We determine the pressure at which the volume per atom of Mo4TeSeS6 (Pm) reaches 16.683 Å³ to within 0.090 Å³, using SevenNet-l3i5+D3(BJ) calculations in SevenNet 0.13.0. Runs are available exclusively at 0, 2, 4 and 8 GPa, and no intermediate settings were examined.

At 0 GPa, the first run returns 18.479 Å³. The present value is too high. Because pressure lowers the volume per atom, the appropriate next setting is 4 GPa, and this yields 17.403 Å³.

A straight line through the last two runs reaches the target at approximately 6.7 GPa. The nearest available setting, 8 GPa, gives 16.694 Å³. This value meets the target within the tolerance, and no further calculations are required.